Our target is a density of 11.101 g/cm³ for Bi (R-3m), within 0.050 g/cm³. We vary the pressure and calculate each setting with PET-OMAD-S in UPET 0.3.1. We restrict the search to 0, 1, 2 and 4 GPa, since the setup allows runs at these settings only.

The first result is 10.373 g/cm³, at 1 GPa.

The current value is too low, and pressure raises the density. The next run therefore uses 4 GPa and returns 11.077 g/cm³. The result matches 11.101 g/cm³ within the tolerance, and the search stops after two runs.